## Choosing the biaxial strain in the (0001) plane that gives WSeS (P-3m1) its target mean nearest-neighbour distance

Which biaxial strain in the (0001) plane gives WSeS (P-3m1) a mean nearest-neighbour distance of 2.4718 Å, within 0.0010 Å? Runs with PBE+D3(BJ) in GPAW settle this. Calculations can only be run at the following settings: -1.5, 0, +1.5 and +3 %.

Run 1 at 0 %: 2.4517 Å. At present the value is too low. It is known that stretching a crystal usually moves its atoms apart, so the search moves to +3 %. This gives 2.4721 Å. This falls within the tolerance, which ends the search. Interpolation between the runs puts the exact value of 2.4718 Å at about +2.96 %.